**Finding the biaxial strain in its plane that gives PtSnSe4 (single layer) a chosen film height**

At what biaxial strain in its plane does the film height of PtSnSe4 (single layer) come to 2.945 Å, within 0.004 Å? To answer this, we carried out PET-MAD-S 1.6 calculations with UPET 0.3.1. The setting can take only the values 0, +0.75, +1.5 and +2.25 %, and no other values were available for the calculations.

We started at 0 %, which gives 3.001 Å. Because the first run was made at an extreme setting and its value came out too high, the search can move in one direction only. With +0.75 %, the result is 2.973 Å.

Fitting a straight line to the last two points gives an estimate of about +1.50 %. The next run is at the nearest available setting, +1.5 %, and gives 2.946 Å. With this, the target of 2.945 Å is met within the tolerance, and the search is finished after three runs.